## Finding the strain along [100] under uniaxial stress that gives LiAg3S2 (Ibam) a set uniaxial stress

At which strain along [100] under uniaxial stress would the uniaxial stress of LiAg3S2 (Ibam) come to -0.061 GPa, within 0.010 GPa? We answered this with PBEsol runs in VASP. Runs were possible only at -1.5, -0.75, +0.75 and +1.5 %.

The first run, at -1.5 %, gave -0.116 GPa. The result so far was too low. It is known that more stretching needs more tensile stress, so -0.75 % was chosen next and gave -0.058 GPa.

This met the target: at -0.75 %, the result was -0.058 GPa, reached in two runs. By interpolation, the setting for exactly -0.061 GPa was about -0.789 %.